This search looks for the strain along [11-20] under uniaxial stress that brings the volume per atom of HfSe2 (CdI2 type) to 22.983 Å³ (tolerance 0.020 Å³). Calculations use LDA in GPAW 26.7.0. The available settings are limited to -1.6, -0.8, 0, +0.8 and +1.6 %, and the answer must be sought among these.

At 0 % the first run comes out at 23.233 Å³.

The value so far is too high. Since stretching a crystal usually gives it more volume, the next run uses −0.8 %, which gives 23.111 Å³.

Going by a linear estimate, about −1.64 %. The nearest setting is −1.6 %, giving 22.987 Å³.

That is within the tolerance, so the search stops here after three runs.